# Finding a target density among crystals that contain silicon

Goal: a density of 5.5 g/cm³, to within 0.2 g/cm³. The candidates are 16 crystals that contain silicon. PBE calculations in CP2K 2026.2 are run for one at a time. For every candidate, the mean atomic mass is known in advance:

```
candidate        structure  mean atomic mass (u)
ZrTiSi4               Pmmn                    42
Ta2NbVSi4             Pmmm                    77
Si3Ge2PbC2            Amm2                    58
ZrSi4C5                I-4                    26
La2Ni4Si3Ge           Amm2                    67
Si7Ge                P-43m                    34
Zn2SiSnO6               R3                    37
SiGe7Sn2              Imm2                    77
Ni3Pd2PtSiGe2           Pm                    84
BaZrSi2O7             Imma                    36
Si2SnO6                 C2                    30
Ti4Al3Si4Ge             C2                    38
SiPb           zinc blende                   118
CoSi2                 Cmce                    38
NbWSiC                 R3m                    79
Si2SnPbAs2P2            Cm                    74
```

For crystals that contain silicon, earlier results help. When the mean atomic mass is higher, the density is mostly higher as well. The choice follows this trend.

For ZrSi4C5, the first candidate, the calculation gives 3.8 g/cm³. This falls short. A higher mean atomic mass should help, so ZrTiSi4 is tried. Its mean atomic mass is 42 u, its result 4.5 g/cm³. A straight line through the last two results puts the target at a mean atomic mass of about 65 u. Of those left, La2Ni4Si3Ge comes nearest, at 67 u. It gives 6.6 g/cm³. Linear estimate: mean atomic mass near 54 u. Of the remaining crystals, Si3Ge2PbC2 is closest (58 u). The calculation gives 5.4 g/cm³. This is close enough to 5.5 g/cm³. The answer is Si3Ge2PbC2, with 5.4 g/cm³, after four runs.